Target: a transverse strain of 0.183 %, within 0.040 %, for Sc2AlInN4 (R-3m). Setting varied: strain along [0001] under uniaxial stress. Method: PBEsol in VASP. The accessible settings are limited to -2, -1, +1 and +2 %.

The search starts at +1 %, which gives -0.184 %.

So far the result is too low. Because a crystal that is stretched in one direction usually shrinks across it, the search moves to -1 %. The result there is 0.196 %.

The result lies close enough to 0.183 %, within the tolerance, and the search is complete.

By interpolation, the setting for exactly 0.183 % is about -0.93 %.